**Tuning the transverse strain of NbIr2RuO8 (Cmm2) by strain along [001] under uniaxial stress**

Calculations with MACE-MPA-0 in MACE were used to determine at which strain along [001] under uniaxial stress the transverse strain of NbIr2RuO8 (Cmm2) came to −0.7 %, within 0.1 %. Only the settings -1.6, -0.8, +0.8 and +1.6 % were available for the runs.

Starting at +0.8 %, the first result was −0.3 %. Because a crystal that is stretched in one direction usually shrinks across it, and the value obtained so far was too high, the appropriate next setting was +1.6 %. It gave −0.7 %. This was within the tolerance, and the search ended there.